## AlInS3 (Cm): volume per atom as a function of strain along [010] under uniaxial stress

This entry seeks the strain along [010] under uniaxial stress at which AlInS3 (Cm) has a volume per atom of 20.137 Å³. A deviation of 0.009 Å³ is accepted. The runs use CHGNet 0.3.0+D3(BJ) in the chgnet package. Only the settings -3, -2, -1 and 0 % are available for runs.

At 0 % the result is 20.306 Å³. The value so far is too high. It is known that stretching a crystal usually gives it more volume. The next setting is chosen on the side this points to. That setting is -2 %. It gives 20.217 Å³. A straight line through the two latest points reaches the target at roughly -3.8 %. The setting -3 % comes closest. The run there gives 20.134 Å³. This lies within the tolerance, and the search ends.

All runs described above appear in the following table. They are given in the order of execution.

| strain (%) | volume per atom (Å³) |
|---|---|
| 0 | 20.306 |
| -2 | 20.217 |
| -3 | 20.134 |